At which share of N replaced by C does the lattice parameter c of Al2GaInN4 (Pm) reach 5.7041 Å, within 0.0020 Å? MACE-MPA-0 calculations in MACE 0.3.16 answer this. The entries for this crystal cover 0, 6.25, 12.5 and 25 % and no other settings.

Starting at 0 %, the run gives 5.6754 Å. A value below the target at the end of the range leaves only one direction open. The run with 6.25 % comes next and gives 5.6755 Å. Right direction, not far enough: the next run is at 12.5 %, giving 5.6762 Å. The change was in the right direction but too small. A run further on, at 25 %, gives 5.7055 Å. The result meets the target of 5.7041 Å within the tolerance. The search is complete. Interpolation between the runs puts the exact value of 5.7041 Å at about 24.40 %.